The question is which of 9 crystals of space group Cmc2_1 has a volume per atom of 10.223 Å³, within 0.700 Å³. Candidates were calculated one after another with PET-MAD-S 1.6 using UPET 0.3.1.

The candidates are listed below together with their known mean atomic mass.

| candidate | mean atomic mass (u) |
|---|---|
| PdBi | 157.70 |
| LiGe2N3 | 32.37 |
| HfSiTe4 | 119.50 |
| Ge2N2O | 37.85 |
| K2SeS2 | 44.26 |
| Na2S3 | 28.43 |
| PdPt2Se3 | 122.25 |
| Si3GeC2 | 30.15 |
| Mg3Ti2O7 | 23.39 |

For crystals of space group Cmc2_1, earlier results indicate that the volume per atom is mostly larger where the mean atomic mass is higher. This was taken into account when the candidates were chosen.

The calculation for LiGe2N3, taken first, gave 11.049 Å³. A crystal with a lower mean atomic mass was needed after this high value, and Mg3Ti2O7, at 23.39 u, was calculated, giving 10.072 Å³. The result matches the target of 10.223 Å³, and the search among the crystals was ended.